Zr2InC (P6_3/mmc): the biaxial strain in the (0001) plane that gives a volume per atom of 17.835 Å³ within 0.080 Å³ is sought. Each run uses r2SCAN in VASP. We can compute at -3, -1.5, 0, +1.5 and +3 %, and at no setting in between.

At 0 % the result is 18.417 Å³. Current result: too high. Because stretching a crystal usually gives it more volume, -3 % is the setting to try next. The run gives 17.613 Å³.

A straight line through the last two runs reaches the target near -2.2 %. Nearest available setting -1.5 % gives 18.012 Å³. Between -3 % and -1.5 % there is no further setting, and neither hits 17.835 Å³ within tolerance. Best result: -1.5 %, at 18.012 Å³. Interpolating linearly between the two gives about -2.2 % for the target.